The biaxial strain in the (010) plane at which the mean nearest-neighbour distance of Zr3TiN4 (Pmmm) reaches 2.223 Å, within 0.002 Å, was sought by calculations at the PET-OMAD-S level with UPET. No runs can be carried out except at -1.6, -0.8, 0, +0.8 and +1.6 %.

At 0 %, a value of 2.211 Å was obtained in the first run. A value that is too low has been obtained up to this point. Since stretching a crystal usually moves its atoms apart, the setting +1.6 % is selected next, and the result is 2.228 Å. The last two results, joined by a straight line, place the target at about +1.13 %. At +0.8 %, the nearest setting available, 2.223 Å was obtained. This lies within the tolerance, and the search is ended.